We want to find the biaxial strain in the (001) plane at which AlHO2 (Pmn2_1) has a Young's modulus of 298 GPa, give or take 4 GPa. To do so, we run calculations with PBEsol in Quantum ESPRESSO. It helps to keep in mind that the calculations cover just -1.5, 0, +1.5 and +3 %, and nothing beyond these settings.

Starting at 0 %, the calculation returns 356 GPa. The value is above the target, but from one run we cannot yet tell which way the setting should change. A second run at -1.5 % gives 383 GPa. The last two points, joined by a straight line, suggest about +3.2 %. So the next run is at +3 %, the nearest setting, with a result of 299 GPa. This is close enough to the target of 298 GPa, so the search stops after three runs.